Crystals of space group C222: screening by net spin moment per atom

The aim is to find which of 9 crystals of space group C222 has a net spin moment per atom of 0.52 μB, within 0.02 μB. The net spin moment per atom is calculated for one candidate at a time with PBE in GPAW.

The density of states near the Fermi level of each candidate, known from earlier calculations, is listed in the following table.

| candidate | DOS within 0.2 eV of the Fermi level (states/eV per atom) |
|---|---|
| Hf2CoPt3Si4 | 0.51 |
| TiCr2Ge6 | 0.38 |
| HfV2O6 | 0.24 |
| Zr2CoNi2RuSi4 | 0.50 |
| TiCr2Ga6 | 0.85 |
| Cr2MoSn6 | 0.74 |
| Hf2CoNi3Si4 | 0.52 |
| TiCr2Sn6 | 0.65 |
| Nb2MnSi6 | 0.27 |

The choice was guided by a trend found in earlier results for crystals of space group C222: where the density of states near the Fermi level is higher, the net spin moment per atom is mostly larger as well.

For the first candidate, Hf2CoNi3Si4, the net spin moment per atom comes out as 0.09 μB. The value falls short of the target. The next candidate therefore has a higher density of states near the Fermi level: TiCr2Ga6, at 0.85 states/eV per atom, which gives 0.57 μB. The value exceeds the target. The next candidate therefore has a lower density of states near the Fermi level: Cr2MoSn6, at 0.74 states/eV per atom, which gives 0.56 μB. To lower the result, a candidate with a lower density of states near the Fermi level is selected: TiCr2Sn6 (0.65 states/eV per atom), giving 0.53 μB. This crystal is therefore the one sought.